At which strain along [0001] under uniaxial stress does the mean nearest-neighbour distance of Zn2TeSe (R3m) come to 2.517 Å, within 0.001 Å? This is answered by r2SCAN calculations carried out in GPAW 26.7.0. Calculations can be carried out only at 0, +1, +2 and +3 %.

A first run is made at 0 %, giving 2.497 Å. It is known that stretching a crystal usually moves its atoms apart. With the current value too low, +1 % was therefore chosen next, and 2.503 Å was obtained.

A straight line through the last two runs reaches the target at about +3.3 %. The nearest available setting is +3 %, which gives 2.517 Å. Since the target is reached within the tolerance, the search is complete.